The aim is to find the strain along [1-100] under uniaxial stress at which the volume per atom of BaSi2 (CdI2 type) reaches 25.47 Å³, within 0.02 Å³, using MS-PBEl calculations in VASP. For now, the runs are limited to the settings -3, -2, -1 and 0 %.

The first run, at 0 %, gives 25.70 Å³. So far the result is too high. It is known that stretching a crystal usually gives it more volume. Following this, the search moves to −1 % and obtains 25.58 Å³. Next, −2 % is chosen as the setting nearest to −1.9 %, where a straight line through the last two runs meets the target. It gives 25.46 Å³. Here the result falls within the tolerance around the target 25.47 Å³, and the search ends.

All of the runs mentioned above appear in the following table, in the order they were carried out.

```
strain (%)  volume per atom (Å³)
0                          25.70
−1                         25.58
−2                         25.46
```